This search looks for the biaxial strain in the plane normal to [111] at which the minimum direct gap of AlN (zinc blende) comes to 3.53 eV, to within 0.03 eV. PBE calculations, run in the unnamed code. We can compute at -2.5, -2.08, -1.67, -1.25, -0.83, -0.42, 0, +0.42, +0.83, +1.25 and +2.08 %, and at no setting in between.

The starting run, at 0 %, yields 3.98 eV. Too high, and the direction is not yet known. Second run at +0.42 %: 3.88 eV.

The last two runs put the target at about +1.89 % on a straight line. The closest setting, +2.08 %, gives 3.53 eV. The target is met within tolerance after three runs. No further runs.